Which of the films that contain nitrogen meets the electron affinity requirement

This memo describes a search among 11 films that contain nitrogen for a crystal whose electron affinity is 4.11 eV, within 0.09 eV. Each candidate is calculated in turn with PBEsol+D3 in SIESTA 5.4.2. The calculations were performed on crystal structures previously relaxed with PBEsol. The table below lists the band gap of every candidate, taken from earlier calculations.

```
candidate,crystal structure,film,band gap (eV)
GaIn3N4(11-20),R3m,8.6 Å,0.498
Ca3AsN(001),Pnma,6.6 Å,0.990
B10As2P3N5(11-20),–,"7 Å, As at the surface",0.206
Si2GeN4(010),P2_1/m,5.9 Å,1.628
ZnGeN2(100),Pna2_1,13.6 Å,1.175
MgSiN2(100),Pna2_1,5.3 Å,2.522
Si3N4(0001),P6_3/m,5.8 Å,2.236
GaN(110),zinc blende,9.5 Å,1.671
AlB2N3(100),I-4m2,8.1 Å,1.476
GaAlN2(11-20),P3m1,4.7 Å,1.638
B10Sb2P3N5(11-20),–,"7 Å, Sb at the surface",0.351
```

Among films that contain nitrogen, a larger band gap has mostly gone together with a smaller electron affinity in earlier results, and the search uses this to choose the next candidate. We start with Ca3AsN(001), which gives 0.41 eV. The result is below the target. We therefore move to a crystal with a smaller band gap, namely B10As2P3N5(11-20) (0.206 eV), which gives 4.61 eV. From the last two results, a straight line reaches the target at a band gap of roughly 0.299 eV. The remaining candidate closest to this is B10Sb2P3N5(11-20), at 0.351 eV, and it gives 4.04 eV. This is the crystal the search was looking for.